The pressure at which the volume per atom of PtRuS4 (Cmmm) reaches 16.84 Å³, within 0.05 Å³, was sought by calculations at the PBEsol level with VASP. The accessible settings are restricted to 0, 3, 6 and 9 GPa, and no runs are possible at any other value.

A first calculation was made at 0 GPa, yielding 17.49 Å³. A value that is too high has been obtained up to this point. Since pressure lowers the volume per atom, the setting 3 GPa is selected next, and the result is 17.15 Å³.

The last two results, joined by a straight line, place the target at about 5.7 GPa. At 6 GPa, the nearest setting available, 16.84 Å³ was obtained. The search was concluded at 6 GPa, where 16.84 Å³ meets the target of 16.84 Å³. Altogether, three runs were needed.

A record of the runs, in the order in which they were made, is given below.

```
pressure (GPa)  volume per atom (Å³)
0                              17.49
3                              17.15
6                              16.84
```